Which biaxial strain in the (0001) plane gives Ta4VN5 (P-6m2) a mean nearest-neighbour distance of 2.1908 Å, within 0.0010 Å? We answer this with MACE-MPA-0 calculations in MACE. We restrict the search to -1.6, -0.8, 0, +0.8 and +1.6 %, since these are the only settings at which a run is possible.

Our first setting is +1.6 %. It gives 2.2080 Å. So far the result is too high. We know that stretching a crystal usually moves its atoms apart. This points us to 0 %, and the run there gives 2.1938 Å. The direction is right and the step too short, so we continue to -0.8 % and obtain 2.1874 Å. Settings -0.8 % and 0 % are neighbours, and their results bracket 2.1908 Å. Neither result is close enough. We report 0 % as the closest, at 2.1938 Å, and a linear interpolation puts the target near -0.38 %.